Among 15 crystals of three elements, we looked for a crystal with a band gap of 0.49 eV, within 0.09 eV. Each candidate was calculated separately with r2SCAN in VASP. Before these calculations, the structures were relaxed with PBE. The known mean atomic mass of each candidate is given below.

| candidate | structure | mean atomic mass (u) |
|---|---|---|
| MgZnO2 | P-4m2 | 30.4 |
| Ca3Ru2O7 | I4/mmm | 36.2 |
| ScIn3N4 | Pm-3m | 55.7 |
| Si2Ge3Sn | Imm2 | 65.5 |
| Mg2AsF | R3m | 35.6 |
| Sc3InN4 | Pmmm | 38.2 |
| ScGa3N4 | P-6m2 | 38.8 |
| Sn2CO6 | C222 | 38.4 |
| ReMoO6 | P2_1/m | 47.3 |
| Nb3VN4 | P-6m2 | 48.2 |
| YZrS2 | R-3m | 61.1 |
| Zn3CdTe4 | Amm2 | 102.4 |
| Nb4Pt3P8 | P-4m2 | 80.3 |
| AlSb2P3 | P-3m1 | 60.6 |
| MgCr2O4 | spinel | 27.5 |

We used a trend seen in earlier results for crystals of three elements: a higher mean atomic mass mostly went with a smaller band gap.

1. The first candidate was Mg2AsF, whose band gap came out at 1.61 eV.
2. Since the value was too high, the next candidate had a higher mean atomic mass. This was YZrS2, with a mean atomic mass of 61.1 u, and it gave 0.00 eV.
3. From the last two results, a linear estimate pointed to a mean atomic mass of about 53.3 u. Among the remaining candidates, ScIn3N4 was closest, with 55.7 u, and its result was 0.43 eV.

That result matched 0.49 eV within the tolerance, so the search stopped after three runs.